# Finding the pressure that gives Li2BiSbS4 (Pmma) a chosen density

At what pressure does the density of Li2BiSbS4 (Pmma) reach 4.858 g/cm³, to within 0.007 g/cm³? We answer this with LDA calculations in SIESTA. Calculations are available only at 0, 0.5, 1 and 1.5 GPa, so the answer has to be one of these settings.

Starting at 0 GPa, we find 4.843 g/cm³. The value so far is too low. Since pressure raises the density, the next setting to try is 1 GPa, which gives 4.911 g/cm³.

Between 0 GPa and 1 GPa the result must cross the target. At 0.5 GPa, within that interval, we obtain 4.877 g/cm³. No available setting meets the tolerance. The neighbouring settings 0 GPa and 0.5 GPa bracket 4.858 g/cm³, yet both miss it. 0 GPa comes closest, with 4.843 g/cm³, and linear interpolation puts the target at roughly 0.22 GPa.